This memo sets out a search for the biaxial strain in the (010) plane giving YTaO4 (P2/c) a volume per atom of 12.398 Å³ within 0.020 Å³, using PBEsol calculations in VASP. Calculations can only be run at the following settings: -1.2, 0, +1.2 and +2.4 %.

At 0 % the result is 12.110 Å³. The result stands too low, and stretching a crystal usually gives it more volume. On that basis +1.2 % is chosen next and gives 12.261 Å³. On a linear estimate the target lies at roughly +2.3 %, so the next run was at +2.4 %. It gives 12.411 Å³. This is within tolerance of the target, so the search ends after three runs.